We look for the shear strain between [100] and [010] at which GeSnTeSe (Pm) has a band gap of 0.419 eV, within 0.005 eV. The runs use rev-vdW-DF2 in VASP 6.6.1. We can only run the calculations at 0, +1.8, +3.6 and +5.4 %.

A first calculation at +5.4 % returns 0.316 eV. After a first run at the end of the range that came out too low, only one direction is left. +1.8 % gives 0.417 eV. That matches 0.419 eV within the tolerance, and the search is done.